### Control of the volume per atom of InSb (zinc blende) through the strain along [110] under uniaxial stress

I searched for the strain along [110] under uniaxial stress at which the calculated volume per atom of InSb (zinc blende) equals 35.647 Å³ within 0.030 Å³. All runs used PBE+D3 in CP2K. I could run the calculations only at the following settings: -2, -1, 0, +1 and +2 %.

A first run at 0 % resulted in 35.964 Å³. The last result was too high, and because stretching a crystal usually gives it more volume, the following run used -1 %. It returned 35.810 Å³. A straight line through the last two runs reaches the target at about -2.1 %. The nearest available setting is -2 %, and it gave 35.638 Å³. The result meets the target of 35.647 Å³ within the tolerance, which ended the search after three runs.